This entry records a search among 12 crystals that contain nitrogen for one with a minimum direct gap of 6.035 eV, to within 0.200 eV. Candidates are calculated one after another using HSE06+D3(BJ) in VASP 6.6.1. The crystal structures were relaxed beforehand with PBEsol. The mean atomic mass is already known for every candidate and is listed below.

| candidate | mean atomic mass (u) |
|---|---|
| AlN (P6_3/mmc) | 20.5 |
| Si3N4 (P6_3/m) | 20.0 |
| SrLi4N2 (I4_1/amd) | 20.5 |
| GaN (zinc blende) | 41.9 |
| AlGa2N3 (P3m1) | 34.7 |
| MgSiN2 (P3m1) | 20.1 |
| AlIn4As3N2 (C2) | 73.9 |
| Si3N4 (I-43d) | 20.0 |
| Ga2PN (P-4m2) | 46.1 |
| Al2Ga3InN6 (P3m1) | 38.5 |
| AlBAsN (R3m) | 31.7 |
| Sr3SbN (Pm-3m) | 79.7 |

Earlier results for crystals that contain nitrogen show that those with a higher mean atomic mass mostly have a smaller minimum direct gap. This trend guides the choice of candidates here.

1. The search began with MgSiN2. Its minimum direct gap came out as 2.865 eV.
2. Too low. Following the rule of thumb, Si3N4 (P6_3/m) was chosen next for its lower mean atomic mass of 20.0 u, and it gave 5.966 eV.

The result matches the target of 6.035 eV, so this is the crystal that was looked for. The search took two runs.